Which pressure gives GeSe (rock salt) a mean nearest-neighbour distance of 2.7724 Å, within 0.0040 Å? Runs with MACE-MPA-0 in MACE settle it. No setting other than 0, 1.5, 3, 4.5 and 6 GPa can be run.

At 0 GPa, the first result is 2.8310 Å. So far the result is too high, and pressure usually brings the atoms closer together. The search therefore moves to 3 GPa and obtains 2.7890 Å. A straight line through the last two runs reaches the target near 4.2 GPa. The nearest available setting is 4.5 GPa, which gives 2.7702 Å. That meets the target 2.7724 Å within the tolerance. Search complete after three runs.